Finding the biaxial strain in the (001) plane that gives VGa (Cmcm) a set strain normal to the plane

Target: a strain normal to the plane of -0.63 % for VGa (Cmcm), within 0.10 %. Calculations with HSE06 in the unnamed code search over biaxial strain in the (001) plane. Only the settings -1.5, -0.75, +0.75 and +1.5 % are available for runs.

A first calculation at -0.75 % yields 0.78 %.

It is known that a crystal that is stretched in a plane usually gets thinner across it. With the current value too high, the next setting is +0.75 %, giving -0.62 %. The result lies within tolerance, and the search is complete after two runs.